Selection by density among crystals of three elements

PBE calculations in SIESTA 5.4.2, one candidate at a time, seek a density of 6.5 g/cm³ (within 0.2 g/cm³) among 9 crystals of three elements. The candidates, with their known mean atomic mass:

| candidate | structure | mean atomic mass (u) |
|---|---|---|
| LaYF6 | P2/m | 42.7 |
| GeSnS2 | R-3m | 63.9 |
| Ba3La2Bi3 | P-4m2 | 164.6 |
| NaGeN | P6_3mc | 36.5 |
| LuGa3Te4 | I422 | 111.8 |
| SnPb3S4 | Pm-3m | 108.6 |
| SiPb3O | Pm-3m | 133.1 |
| BaAu4Sb2 | R-3m | 167.0 |
| BeSiN2 | P-6m2 | 16.3 |

Earlier results for crystals of three elements show that a higher mean atomic mass mostly goes with a higher density. This guides the choice among the candidates.

The first candidate is LuGa3Te4, with a density of 6.8 g/cm³. The result is too high, so GeSnS2 follows, with a lower mean atomic mass of 63.9 u. It yields 4.7 g/cm³. A straight line through the last two points calls for a mean atomic mass of about 105.0 u. SnPb3S4, whose mean atomic mass is 108.6 u, comes nearest and gives 6.7 g/cm³. SnPb3S4 meets the target of 6.5 g/cm³ with 6.7 g/cm³, after three runs.